### Finding the biaxial strain in the (0001) plane that gives Sn3SeS5 (P3m1) its target volume per atom

The question for Sn3SeS5 (P3m1) is at which biaxial strain in the (0001) plane its volume per atom reaches 22.41 Å³, within 0.03 Å³. We answer it with PBE+D3(BJ) calculations in VASP. For this study, runs are limited to -2.25, -1.5, -0.75 and 0 %, with nothing in between.

The first run, at -0.75 %, gives 22.82 Å³.
So far the result is too high. We know that stretching a crystal usually gives it more volume, so that points to -2.25 % as the next setting. It gives 22.42 Å³.
That result is within the tolerance, which wraps up the search after two runs.